Choosing the biaxial strain in the (0001) plane for MoSe2 (P6_3/mmc) to reach a set band gap

The question here is at which biaxial strain in the (0001) plane the band gap of MoSe2 (P6_3/mmc) reaches 1.708 eV, within 0.004 eV. We answer it with B3PW91 calculations in PySCF 2.15.1. Before these calculations, all structures were relaxed with PBE+D3(BJ). The calculations are restricted to the following settings: -1.5, -0.75, 0, +0.75 and +1.5 %.

Starting at +1.5 %, we obtain 1.650 eV.

Since the value from the first run is too low and that run already used the end of the range, every remaining candidate lies on one side. The next candidate, 0 %, gives 1.684 eV.

Based on a linear estimate through the last two runs, the target should lie at about −1.06 %. At −0.75 %, the nearest available setting, the result is 1.706 eV.

This lies within the tolerance, which completes the search.